**Band gap of BN (P-6m2) as a function of share of B replaced by Ga**

For BN (P-6m2), we look for the share of B replaced by Ga at which the band gap equals 2.30 eV within a tolerance of 0.09 eV. The answer is found by running LAK calculations in VASP 6.6.1 at several settings. The geometries come from an earlier relaxation with r2SCAN+rVV10 and were kept as they were for the present calculations. Because runs are possible only at 0, 16.7, 50, 83.3 and 100 %, any setting outside this list lies beyond what the data set can address.

The search begins at 50 %, where the result is 3.31 eV. The result is too high, but one run cannot show which way the setting should change, so the next calculation is done at 83.3 %. It gives 2.47 eV. Since the last change helped but did not go far enough, the next calculation is placed at 100 %, beyond the previous setting. It gives 2.03 eV. No setting met the tolerance. 83.3 % and 100 % are neighbouring settings whose results lie on either side of the target of 2.30 eV, but neither comes close enough. The closer of the two is 83.3 %, with 2.47 eV, and a straight line between the two results reaches the target at about 90 %.